**Finding the biaxial strain in the (0001) plane that gives Al4Se3S (P3m1) the right strain normal to the plane**

The aim here is to find the biaxial strain in the (0001) plane at which the strain normal to the plane of Al4Se3S (P3m1) reaches 1.55 %, within 0.20 %. Calculations with PBE+D3(BJ) in VASP 6.6.1 provide the answer. Because runs can only be performed at -3, -1.5, +1.5 and +3 %, the question comes down to choosing among these settings.

The first run, at +3 %, gives -1.70 %. It is known that a crystal that is stretched in a plane usually gets thinner across it. Since the value found so far is too low, the search shifts accordingly to +1.5 %, where the result is -0.84 %. A straight line through the last two runs reaches the target at about -2.7 %. The nearest available setting is -3 %, which gives 1.52 %. This is within the tolerance of the target value, so no further runs are needed.